**Screening of films with (10-10) faces that contain nitrogen with respect to ionisation energy**

A crystal with an ionisation energy of 4.378 eV, within 0.080 eV, was searched for among 11 films with (10-10) faces that contain nitrogen. To this end, the ionisation energy was computed with GPAW 26.7.0, using PBEsol, for one candidate at a time. The structures used here were obtained from a preceding relaxation with PBE.

The following table lists the candidates together with their band gap, taken from earlier calculations.

```
candidate,crystal structure,film,band gap (eV)
Sc2InN3(10-10),P-3m1,11.3 Å,0.346
AlN(10-10),wurtzite,8.1 Å,2.522
GaN(10-10),wurtzite,11.2 Å,1.503
ScGaN2(10-10),R-3m,3.6 Å,0.625
Ga3InN4(10-10),–,"11 Å, In at the surface",0.423
ScGa3N4(10-10),–,"11 Å, Sc at the surface",1.389
Sc2GaN3(10-10),P-3m1,10.9 Å,1.036
InN(10-10),wurtzite,6.2 Å,0.750
GaAlN2(10-10),R-3m,4.3 Å,0.191
Ga3AlN4(10-10),–,"11 Å, Al at the surface",1.650
ScAl2Ga3N6(10-10),P31m,14.6 Å,2.236
```

The choice of the next candidate was based on earlier results for films with (10-10) faces that contain nitrogen, according to which a larger band gap is mostly accompanied by a higher ionisation energy.

The calculation for ScAl2Ga3N6(10-10), chosen as the first candidate, yielded 6.000 eV. As the value was too high, InN(10-10) was taken next because of its smaller band gap of 0.750 eV. A value of 5.367 eV was obtained. This result is too high, so a crystal with a smaller band gap was chosen next: GaAlN2(10-10), whose band gap is 0.191 eV. It gave 3.980 eV. According to a linear estimate, the target corresponded to a band gap of about 0.351 eV. The next candidate was Sc2InN3(10-10) (0.346 eV), which gave 3.788 eV. Contrary to expectation, the value obtained for Sc2InN3(10-10) lies further from the target, showing that the band gap alone does not govern the outcome. The search was continued. As the value was too low, ScGaN2(10-10) was taken next because of its larger band gap of 0.625 eV. A value of 4.341 eV was obtained. This crystal matches the target of 4.378 eV within the tolerance and was accordingly taken as the result of the search.